We seek the biaxial strain in the (001) plane for which the calculated volume per atom of CdMoTeO6 (P-42_1m) equals 13.814 Å³ within 0.030 Å³. All runs use PET-MAD-S 1.6+D3(BJ) in UPET 0.3.1. The setting can take only the values -1, 0, +1 and +2 %, and each run uses one of these.

At +2 %, the starting point, the result is 14.204 Å³. The current value is too high, and stretching a crystal usually gives it more volume. Accordingly, 0 % is chosen next. It gives 13.835 Å³. This agrees with the target of 13.814 Å³ to within the tolerance, which ends the search after two runs.